Our target is a mean nearest-neighbour distance of 2.4601 Å for Al2Ga3As5 (I-4m2), within 0.0007 Å. We vary the strain along [100] under uniaxial stress and calculate each setting with TPSS in VASP. Here the calculation accepts only a few settings, namely -1.5, 0, +1.5 and +3 %.

A first calculation at 0 % gives 2.4711 Å.
The last value is too high, and stretching a crystal usually moves its atoms apart. So we step to -1.5 %, where the calculation returns 2.4603 Å.
That value lies close enough to the target, 2.4601 Å, and we stop after two runs.